We set out to find which pressure gives Mn3Fe5 (Cmm2) a lattice parameter c of 15.77 Å, within 0.01 Å, by calculating with PBEsol in VASP 6.6.1. The calculations can only be run at a fixed set of settings, however: 0, 3, 6, 9 and 12 GPa.

At 0 GPa, the starting point, the result is 15.84 Å. Because pressure usually shortens the lattice parameters, a value that is too high points towards 6 GPa. Running that setting yields 15.70 Å.

A linear estimate from the last two runs points to roughly 3.0 GPa, so the next run is at 3 GPa, the nearest available, giving 15.77 Å. That is within the tolerance, so the search stops here.